This search covers 12 crystals that contain bromine and looks for a band gap of 0.5 eV within 0.1 eV, using optB86b-vdW as implemented in VASP 6.6.1 for one candidate after another. From earlier calculations we already know the volume per atom of every candidate. Here they are:

| candidate | volume per atom (Å³) |
|---|---|
| TiSnBr6 (Fm-3m) | 39.70 |
| CuBr (zinc blende) | 22.71 |
| PbBr2 (Cmce) | 35.63 |
| KBr (CsCl type) | 30.72 |
| TlBr (CsCl type) | 31.06 |
| MgZr2BrN3 (P4/mmm) | 14.33 |
| NaTiBrN (R3m) | 16.06 |
| WAsBr (P3m1) | 20.11 |
| WAsBr (P6_3mc) | 20.42 |
| WAsBr (P-6m2) | 20.17 |
| WAsBr (P-3m1) | 20.24 |
| Cd2Bi2BrClO4 (Pm) | 19.71 |

For crystals that contain bromine, earlier results show a band gap that is mostly larger where the volume per atom is larger. We let this guide which candidate to try.

We begin with WAsBr (P3m1) and obtain 0.0 eV.

The result is below the target. We move to a larger volume per atom and pick CuBr (22.71 Å³), which gives 0.5 eV.

That is close enough to 0.5 eV, and this crystal is the one we were after.